Target: a maximum zone-centre phonon frequency without LO shift of 410.3 cm⁻¹ within 0.5 cm⁻¹ for Li2MnCoP2 (P-4m2). Variable: biaxial strain in the (001) plane. Calculations: PBE, VASP. Only the settings -1, -0.5, 0, +0.5 and +1 % are available for calculation.

First result, at 0 %, is 413.1 cm⁻¹. The result exceeds the target. To find the direction, a second run is made at +1 %, giving 408.0 cm⁻¹. Estimate (straight line, last two runs): +0.55 %. Available setting closest to it: +0.5 %, with 410.5 cm⁻¹. This is close enough to the target, and the search ends here after three runs.